## A target effective electron mass among crystals of space group I4/mmm

Here we have 12 crystals of space group I4/mmm, and we want the one whose effective electron mass is 0.427 mₑ, give or take 0.010 mₑ. The effective electron mass of each candidate gets calculated with PBE in the unnamed plane-wave code, one after the other.

Here is the band gap for every candidate, taken from earlier calculations:

| candidate | band gap (eV) |
|---|---|
| Ba4ZrTiSn2O12 | 1.93 |
| Li2MgNb2O7 | 1.55 |
| CdPb2F6 | 3.38 |
| Cs2RbCl3 | 4.79 |
| YAl2GaN4 | 1.49 |
| CaPb2Cl6 | 2.46 |
| Na4CaTe2Cl2 | 1.11 |
| SrCa2F6 | 6.91 |
| Na4LiBr5 | 4.07 |
| GeO2 | 2.64 |
| Cs2RbF3 | 5.21 |
| LiAgS | 1.94 |

Going by earlier results for crystals of space group I4/mmm, those whose band gap is larger mostly have an effective electron mass that is larger. That steers the next pick.

Starting with Na4CaTe2Cl2, we get an effective electron mass of 0.285 mₑ. This undershoots. The search turns to GeO2, whose band gap is larger at 2.64 eV. The result is 0.341 mₑ. If the change between the last two results were linear, the target would sit at a band gap of about 4.99 eV. Among those left, Cs2RbCl3 is closest at 4.79 eV. It gives 0.434 mₑ. Here we have it: this crystal is the one we wanted.